# Biaxial strain in the (0001) plane as a control on the mean nearest-neighbour distance of CdGeSb2Te5 (P3m1)

For CdGeSb2Te5 (P3m1), the goal is a mean nearest-neighbour distance of 3.002 Å within 0.001 Å, and the biaxial strain in the (0001) plane that gives it is sought through rev-vdW-DF2 calculations in Quantum ESPRESSO. Only the settings -2.25, -1.5, -0.75 and 0 % were available for the runs.

At 0 %, the first run yields 3.014 Å. The value so far is too high. Since stretching a crystal usually moves its atoms apart, the next setting is −1.5 %, which gives 3.002 Å. That run, at −1.5 %, reaches 3.002 Å and so meets the target. In total, two runs were needed.